The aim is a crystal with a refractive index of 2.11, within 0.04, chosen from 13 crystals that contain antimony. Candidates are calculated one by one with r2SCAN in the unnamed plane-wave code.

I start from the band gap of the candidates, which is known from earlier calculations:

```
candidate              band gap (eV)
K3SbS4 (I-43m)                 2.661
TiCoSb (half-Heusler)          1.201
Ba2YSbO6 (Fm-3m)               4.759
PbSb2O6 (P-31m)                2.612
SrSb2O6 (P-31m)                3.728
Na3SbS4 (I-43m)                2.432
Ba2LuSbO6 (Fm-3m)              4.400
Sr2Sb2S3O2 (C2/m)              1.337
NbSbO4 (P2_1/c)                2.565
ZnAlSbTe (R3m)                 1.623
Na3SbSe3S (R3m)                1.573
Li2YSbSe4 (P2/m)               1.371
CdSbS2Br (C2/m)                1.861
```

Earlier results for crystals that contain antimony show that those with a larger band gap mostly have a lower refractive index. I use this to guide my choice.

For PbSb2O6, the first candidate, I find 2.02.

That is too low, so I turn to a crystal with a smaller band gap: Na3SbS4, at 2.432 eV. It gives 2.09.

This is near enough to 2.11, and I take this crystal as the one sought.